Which of the crystals of space group R-3m has the wanted transverse speed of sound

The question is which of 11 crystals of space group R-3m has a transverse speed of sound of 2.74 km/s, within 0.09 km/s. I calculate the transverse speed of sound with PET-OMat-S+D3(BJ) in UPET, one candidate at a time.

The table below lists the mean atomic mass of each candidate, which is already known.

```
candidate   mean atomic mass (u)
Sc2Al2InN5                    33
ScInCu2O4                     44
Ti3Si3N8                      24
Mg3ZnO4                       25
Zr3Si3N8                      34
ZnSiN2                        30
Hf3Si3N8                      52
BaNb2P2O11                    35
TaVO4                         49
LuTaO4                        70
AlInCu2O4                     42
```

The choice follows a trend from earlier results for crystals of space group R-3m: a higher mean atomic mass mostly comes with a lower transverse speed of sound.

My first calculation is for Zr3Si3N8 and gives 3.52 km/s. The value is too high. Next is ScInCu2O4, with a higher mean atomic mass of 44 u, and it gives 2.66 km/s. This lies within the tolerance, so the search ends with this crystal after two runs.